Finding the pressure that gives Al2Ru (I4/mmm) a chosen maximum zone-centre phonon frequency without LO shift

To find where the maximum zone-centre phonon frequency without LO shift of Al2Ru (I4/mmm) equals 488.8 cm⁻¹ within 3.0 cm⁻¹, we vary the pressure and calculate each setting with PBE in CP2K 2026.2. We compute this quantity only at 0, 5, 10, 15 and 20 GPa.

At 0 GPa, the calculation yields 436.4 cm⁻¹.

The search starts at one end of the range, where the value turns out too low. The remaining settings all lie on one side, and the run with 5 GPa returns 451.7 cm⁻¹.

The straight line through the two most recent points crosses the target at roughly 17.1 GPa. Running at 15 GPa, as close as the settings allow, gives 481.1 cm⁻¹.

This moves toward the target without reaching it. A further step to 20 GPa gives 494.3 cm⁻¹.

The search ends without a match. Setting 20 GPa gives the closest result, 494.3 cm⁻¹, while the target of 488.8 cm⁻¹ falls between the values for 15 GPa and 20 GPa. Interpolating linearly, we estimate that the target corresponds to about 17.9 GPa.